The task is to pick out, from 9 crystals of space group I4mm that contain arsenic, one with a density of states near the Fermi level of 0.23 states/eV per atom within 0.02 states/eV per atom. The candidates are calculated singly with PBEsol in GPAW.

From previous calculations we know the volume per atom for every candidate. Here they are:

| candidate | volume per atom (Å³) |
|---|---|
| AlWAs | 14.9 |
| BaNi2SbAs | 20.9 |
| BaNi2BiAs | 21.6 |
| BaRh2AsP | 20.1 |
| KCo2SbAs | 20.5 |
| BaNi2AsP | 18.6 |
| CaFe2AsP | 14.9 |
| GaMoAs | 15.0 |
| BaFe2AsP | 18.2 |

Previous calculations on crystals of space group I4mm that contain arsenic show a pattern: where the volume per atom is larger, the density of states near the Fermi level is mostly higher as well. This steers our choice. First up is BaNi2SbAs, with a density of states near the Fermi level of 0.70 states/eV per atom. The result is above the target, so the next pick has a smaller volume per atom. That is GaMoAs, with 15.0 Å³, and it gives 0.22 states/eV per atom. This is the one we were looking for, found after two runs.